Screening crystals that contain yttrium by band gap

Which of 10 crystals that contain yttrium has a band gap of 1.5 eV, within 0.2 eV? You calculate the band gap for one candidate at a time with PBE in Quantum ESPRESSO 7.5. The table below lists the formation energy of each candidate, taken from earlier calculations.

```
candidate         formation energy (eV/atom)
YScInN3 (I4mm)                        −1.060
YP (zinc blende)                      −1.122
YAl3N4 (Cmmm)                         −1.094
Y3GaO6 (R3)                           −3.029
YIn4N5 (I4/m)                         −0.111
Y2AlCo2As (P4mm)                      −0.615
YCoCuP2 (I-4m2)                       −0.808
Y6MoO12 (R-3)                         −3.270
LaYAlGaO6 (R3)                        −2.942
YZr3B8 (P6/mmm)                       −0.899
```

For crystals that contain yttrium, previous calculations show that formation energy and band gap mostly move in opposite directions. A higher formation energy thus points to a smaller band gap, and we choose accordingly. YZr3B8 comes first, with a band gap of 0.0 eV. The value is too low. Next is YP, whose formation energy of −1.122 eV/atom is lower, and the result is 1.6 eV. That matches the target of 1.5 eV, and the search ends after two runs.